For NaIO4 (I4_1/a), the thickness of a film with (001) faces is to be found at which the mean nearest-neighbour distance comes to 1.8898 Å, with a tolerance of 0.0006 Å. The runs are done with r2SCAN in VASP. Runs can be performed at the following settings only: 5.9, 8.8, 11.7 and 14.7 Å.

At 5.9 Å, a value of 1.8793 Å is found in the first run. Too low a value was returned by the first run, made at an extreme setting. This left settings on a single side, of which 8.8 Å was taken next. It gave 1.8868 Å. Since the last step was in the right direction but too small, 14.7 Å is calculated next, yielding 1.8914 Å. With the target between the values at 8.8 Å and 14.7 Å, 11.7 Å is chosen. This yields 1.8897 Å. The target of 1.8898 Å is reached within the tolerance. No further settings were tried.